The task is to find, among 9 crystals that contain sodium, one with a band gap of 5.2 eV, within 0.2 eV. Candidates are calculated one by one with PW91 in Quantum ESPRESSO. The atomic positions and cells were relaxed with PBEsol before this step. Candidates and their known mean atomic mass:

| candidate | mean atomic mass (u) |
|---|---|
| Na2CdCl4 (Pbam) | 42.9 |
| Na2TaNbO6 (P4/mmm) | 41.6 |
| NaCl (rock salt) | 29.2 |
| NaSn3 (Cu3Au type) | 94.8 |
| Rb4KNaAu2O2 (P4/mmm) | 83.0 |
| Na2MgCl4 (Pbam) | 30.3 |
| Na4MgCdCl8 (P2/m) | 36.6 |
| NaSbTe2 (R-3m) | 100.0 |
| Na2MgPb (P6_3/mmc) | 69.4 |

Among crystals that contain sodium, earlier results link the two properties. When the mean atomic mass is higher, the band gap is mostly smaller. The choice follows this. The first candidate is Na2TaNbO6. Its band gap comes out at 1.7 eV. Since the result is too low, the next candidate has a lower mean atomic mass. This is NaCl, with 29.2 u. Its result: 5.2 eV. This is the crystal that was sought.